Using PBEsol in VASP, we calculate the maximum atomic spin moment of 14 films with (100) faces that contain platinum one by one until a value of 2.936 μB, within 0.100 μB, is found.

Values of density of states near the Fermi level for all candidates, known from earlier calculations, are collected in the table below.

| candidate | crystal structure | film | DOS within 0.2 eV of the Fermi level (states/eV per atom) |
|---|---|---|---|
| Ni4Pt(100) | C2/m | 3.6 Å | 2.03 |
| Fe3Ni2Pt(100) | C2/m | 7.7 Å | 0.93 |
| PdPt3Ru(100) | – | 8 Å, Ru at the surface | 1.55 |
| Fe3Co4Ni6Pt2(100) | – | 11 Å, Pt at the surface | 1.18 |
| VPt3(100) | I4/mmm | 5.8 Å | 1.15 |
| AlCo2Pt(100) | I4/mmm | 9.1 Å | 1.19 |
| CoNiPt(100) | P4/nmm | 5.3 Å | 1.45 |
| NiPdPt3(100) | – | 8 Å, Ni at the surface | 1.77 |
| FeCoPt(100) | Imm2 | 6.6 Å | 1.07 |
| Ni6Pt(100) | C2/m | 10.0 Å | 1.68 |
| Mn2PtRuP2(100) | Pmn2_1 | 3.6 Å | 0.74 |
| FeNi2Pd2Pt(100) | C2 | 8.7 Å | 1.14 |
| AlCoPt(100) | I4mm | 5.5 Å | 0.92 |
| Co4NiPt2(100) | C2/m | 4.2 Å | 1.33 |

Earlier results for films with (100) faces that contain platinum show that those with a higher density of states near the Fermi level mostly have a smaller maximum atomic spin moment. This guides the choice of candidates.

As the first candidate, Co4NiPt2(100) has a maximum atomic spin moment of 1.944 μB. To raise the result, we select Fe3Ni2Pt(100), with a lower density of states near the Fermi level of 0.93 states/eV per atom. Its value is 2.983 μB. The search is thus complete after two runs, with this crystal as the result.